Search for the strain along [0001] under uniaxial stress at which TiMnO3 (R-3) reaches a given effective hole mass

At which strain along [0001] under uniaxial stress does the effective hole mass of TiMnO3 (R-3) reach 2.628 mₑ, within 0.008 mₑ? Calculations with SCAN in VASP answer this. Crystal structures come from a prior relaxation with PBEsol. The available settings are -1, 0, +1 and +2 %. Runs at other settings are not possible.

Starting at 0 %, the result is 2.558 mₑ. To find the direction from a result that is too low, a second run is made at +2 %, giving 2.463 mₑ. From a straight line through the last two results, the target lies near -1.5 %. At -1 %, the closest available setting, the result is 2.628 mₑ. That is close enough to 2.628 mₑ, and no further runs are made.